Finding the pressure that gives CaMg2HgO4 (R3m) a target volume per atom

At what pressure does the volume per atom of CaMg2HgO4 (R3m) come to 11.0 Å³, within 0.1 Å³? To find out, we ran PET-OMat-S+D3(BJ) calculations in UPET 0.3.1 at several settings. The calculations can only be carried out at 0, 5, 10, 15 and 20 GPa, so the answer has to come from among these settings.

Starting from 5 GPa, the result is 11.3 Å³. Our current value is too high. Physics points the way here: pressure lowers the volume per atom. Following that, we moved to 15 GPa and obtained 10.7 Å³. Drawing a straight line through the last two results puts the target near 10.0 GPa, so we run at 10 GPa, the closest setting available, and get 11.0 Å³. With that, the result sits within the tolerance of the target, and the search closes after three runs.